Selecting among crystals that contain indium by shear modulus

Calculations with MACE-MPA-0+D3(BJ) in MACE 0.3.16 determine the shear modulus of 13 crystals that contain indium, one at a time, until one comes to 33.20 GPa, within 1.00 GPa. The following values of mean nearest-neighbour distance come from earlier calculations on the candidates.

```
candidate       structure  mean nearest-neighbour distance (Å)
Al3In3Sb3As2P          Cm                                 2.55
InTl3CdAs4Se          R3m                                 2.66
Mg2In2Te2S3         P-3m1                                 2.57
Sc4AlInN6            C2/m                                 2.18
GaInSe2            Pmn2_1                                 2.52
InP              wurtzite                                 2.56
Al3InO6                Cm                                 1.86
MgHfIn6O12             C2                                 2.06
AlGa3In2Sb2As4         Cm                                 2.52
AlGa3In2Sb6            Cm                                 2.68
In2CuAuO4            C2/m                                 2.01
Y2GaInSe6           P-6m2                                 2.65
In3Sb3Te5SeS3          Cm                                 2.78
```

Earlier results for crystals that contain indium show that those with a larger mean nearest-neighbour distance mostly have a lower shear modulus. This trend guided the choice of candidates. A first calculation for MgHfIn6O12 yields 16.65 GPa. The result falls short of the target. Al3InO6, whose mean nearest-neighbour distance is smaller at 1.86 Å, follows and gives 47.98 GPa. The last two results, joined by a straight line, point to a mean nearest-neighbour distance of about 1.95 Å. In2CuAuO4, at 2.01 Å, is the closest left and gives 33.21 GPa. The search ends with this crystal, which meets the target of 33.20 GPa after three runs.